### Tuning the mean nearest-neighbour distance of Li2Cd2AsN (R3m) by pressure

At which pressure does Li2Cd2AsN (R3m) have a mean nearest-neighbour distance of 2.29 Å? Tolerance 0.01 Å. Runs use PET-OMat-S in UPET. The available settings are 0, 5, 10 and 15 GPa. Nothing in between can be run.

First calculation at 0 GPa gives 2.37 Å. So far the value is too high. We know that pressure usually brings the atoms closer together. That points to 5 GPa, which gives 2.32 Å. A line through the last two points hits the target near 8.0 GPa. Closest option is 10 GPa. Got 2.29 Å. This meets the target of 2.29 Å. Done after three runs.